This section determines the share of V replaced by W that brings the volume per atom of Ti3V2Si3 (P6_3/mcm) to 14.869 Å³, to within 0.040 Å³, using r2SCAN as implemented in VASP. Calculations are available only at the settings 0, 25, 50, 75 and 100 %.

Starting at 100 %, the calculation produces 15.117 Å³. First run: extreme setting, value too high. Only the settings on one side remain, so 75 % comes next. Result: 14.896 Å³. This is close enough to the target of 14.869 Å³, and the search stops.